**Screening crystals with the rock-salt structure by maximum zone-centre phonon frequency without LO shift**

The task is to find, among 8 crystals with the rock-salt structure, one whose maximum zone-centre phonon frequency without LO shift is 399.85 cm⁻¹ within 20.00 cm⁻¹. The maximum zone-centre phonon frequency without LO shift comes from r2SCAN+rVV10 calculations in VASP 6.6.1, run for one candidate at a time.

Here is the bulk modulus of each candidate, taken from earlier calculations:

```
candidate  bulk modulus (GPa)
TiN                    301.38
PbTe                    45.39
ZrSi                   118.12
ZrC                    233.93
ScN                    217.00
TaC                    344.13
SnSb                    61.25
ZrAs                   129.01
```

In earlier results for crystals with the rock-salt structure, the bulk modulus and the maximum zone-centre phonon frequency without LO shift mostly rise together. A higher bulk modulus therefore points to a higher maximum zone-centre phonon frequency without LO shift, and that guides the choice.

1. First up is TaC. Its maximum zone-centre phonon frequency without LO shift comes out at 540.82 cm⁻¹.
2. That is too high, so the next pick has a lower bulk modulus: ZrC, with 233.93 GPa. It gives 410.96 cm⁻¹.

That matches the target within the tolerance, so the search stops with this crystal.